**Screening crystals that contain nickel for a wanted value of maximum zone-centre phonon frequency without LO shift**

I want to find, among 12 crystals that contain nickel, one with a maximum zone-centre phonon frequency without LO shift of 272.13 cm⁻¹ within 2.00 cm⁻¹. Each candidate is calculated separately with EAM in LAMMPS 22 Jul 2025.

The mean atomic mass of each candidate is already known and listed below.

```
candidate    structure  mean atomic mass (u)
Fe2Co2NiPd      P4/mmm                    66
Al6NiCuPt2        P3m1                    67
Fe3Co3Ni2         Pmmm                    58
CoNi6Pt         P4/mmm                    76
Co2Ni5Pt        P4/mmm                    76
Fe5Co6NiPt2       P4mm                    77
CoNi2Cu           P2/m                    60
Fe4Ni2PdPt        Pmm2                    80
Fe7Ni3Pt4           Pm                    96
Fe4Ni5Pt          P2/m                    71
Co3Ni2Pd3         Pmm2                    77
CoNi3Pd4           R3m                    83
```

I choose using a trend from earlier results for crystals that contain nickel: where the mean atomic mass is higher, the maximum zone-centre phonon frequency without LO shift is mostly lower.

I begin with Fe2Co2NiPd and get a maximum zone-centre phonon frequency without LO shift of 275.75 cm⁻¹. The value is too high, so the next candidate is Al6NiCuPt2, with a higher mean atomic mass of 67 u. It yields 343.83 cm⁻¹. The result for Al6NiCuPt2 moved away from the target, against the rule of thumb. So the mean atomic mass is not all that counts, and I continue the search. To bring the value down I need a higher mean atomic mass, so I calculate Fe7Ni3Pt4 (96 u) and find 271.53 cm⁻¹. With this I have found the crystal for the target of 272.13 cm⁻¹ after three runs.